# Share of Cl replaced by I as a means of setting the Poisson's ratio of RbCl (rock salt)

This page records a search for the share of Cl replaced by I that brings the Poisson's ratio of RbCl (rock salt) to 0.2867 (tolerance 0.0005), using PBEsol as implemented in VASP. Calculations are available only at 0, 25, 50, 75 and 100 %.

Starting at 0 %, the calculation returns 0.2843. The value from the first run, taken at an end of the range, was too low. Since the search cannot go further in that direction, it proceeds to 50 %, where the value is 0.2870. This agrees with the target of 0.2867 within the tolerance, and the search ends after two runs.